At what strain along [0001] under uniaxial stress does the volume per atom of YAlO3 (R-3c) come to 10.464 Å³, within 0.005 Å³? This is answered by calculations with PET-OMat-S, carried out in UPET 0.3.1. The data set contains runs for 0, +0.5, +1 and +1.5 %, and for no other settings.

The first run, at 0 %, gives 10.357 Å³. The value so far is too low. Since stretching a crystal usually gives it more volume, the next run uses +0.5 %, which gives 10.392 Å³. From a straight line through the last two points, the target lies at about +1.53 %. The run at +1.5 %, which is closest to that, gives 10.461 Å³. The result is within the tolerance, so the search stops here.